Finding the share of Te replaced by S at which AgInTe2 (I-42d) reaches a target density

To determine at which share of Te replaced by S the density of AgInTe2 (I-42d) comes to 5.718 g/cm³ (within 0.050 g/cm³), we performed a series of PET-MAD-S 1.6 calculations with UPET 0.3.1. Runs can be carried out only at 0, 25, 50, 75 and 100 %, with no intermediate settings.

A first calculation at 100 % gives a value of 4.837 g/cm³. With the first run placed at one end of the range of settings and its result too low, all remaining candidates lie on a single side. Among them, 50 % comes next, and it gives 5.509 g/cm³. From a straight line through the last two points, the target should lie at roughly 34 %. The run at 25 %, the nearest setting available, yields 5.701 g/cm³. With this result inside the tolerance, the search stops, having taken three runs in total.